Which of 11 films that contain tungsten had a density of states near the Fermi level of 0.397 states/eV per atom, within 0.040 states/eV per atom? To find out, we calculated the density of states near the Fermi level of one candidate at a time, using PBEsol in the unnamed plane-wave code. The mean nearest-neighbour distance of each candidate was already known from earlier calculations. We listed these values in the table below.

| candidate | crystal structure | film | mean nearest-neighbour distance (Å) |
|---|---|---|---|
| TiAl2W3C2(11-20) | P3m1 | 7.5 Å | 2.2085 |
| W2Mo(10-10) | CdI2 type | 11.6 Å | 2.6195 |
| Ta3WMo2(110) | P4/mmm | 9.0 Å | 2.7098 |
| WO2(110) | P4_2/mnm | 7.0 Å | 1.9380 |
| W2SiGe(11-20) | P-6m2 | 9.4 Å | 2.4968 |
| Zr3TiW2C6(11-20) | – | 9 Å, Ti at the surface | 2.1423 |
| Nb2W(001) | – | 10 Å, Nb at the surface | 2.7310 |
| Ta4W(100) | I4/m | 10.9 Å | 2.7219 |
| Ta2W2CN3(11-20) | P3m1 | 5.8 Å | 2.0803 |
| TaWMo3(010) | Cm | 8.9 Å | 2.6548 |
| NbW8(100) | I4/mmm | 4.8 Å | 2.6263 |

Our choice was guided by earlier results for films that contain tungsten. In those, a larger mean nearest-neighbour distance had mostly come with a higher density of states near the Fermi level. The search started with NbW8(100). The calculation gave 1.607 states/eV per atom. We were above the target. Following the rule of thumb, we tried WO2(110), whose mean nearest-neighbour distance of 1.9380 Å is smaller. The result was 0.416 states/eV per atom. That was close enough, and we had found the crystal we were after.